This search looks for the pressure that gives ZrWMo2Te6Se2 (Pm) a volume per atom of 23.20 Å³, within 0.10 Å³. All runs use LDA in SIESTA. Only a fixed set of settings is available for runs, namely 0, 2, 4 and 8 GPa.

Our first run is at 8 GPa, with a result of 21.51 Å³.
Given that pressure lowers the volume per atom, and with the last value too low, the search moves on to 2 GPa. That run gives 23.26 Å³.
This is close enough to the target of 23.20 Å³, which ends the search after two runs.